Target: volume per atom of HfMo2N3 (P6_3/mmc) equal to 10.53 Å³ (tolerance 0.03 Å³). Varied: biaxial strain in the (11-20) plane. Method: PBEsol, VASP. Calculations are available only at 0, +1, +2 and +3 %.

A first calculation at +3 % gives 10.77 Å³. The current value is too high. Since stretching a crystal usually gives it more volume, the next setting is +1 %, which gives 10.48 Å³. Since the target is bracketed by +1 % and +3 %, +2 % is tried next. It gives 10.62 Å³. The target 10.53 Å³ is bracketed but not met. The results for +1 % and +2 %, two neighbouring settings, both miss the tolerance. +1 % is the closer of the two, with 10.48 Å³. A linear fit through both results meets 10.53 Å³ at about +1.4 %.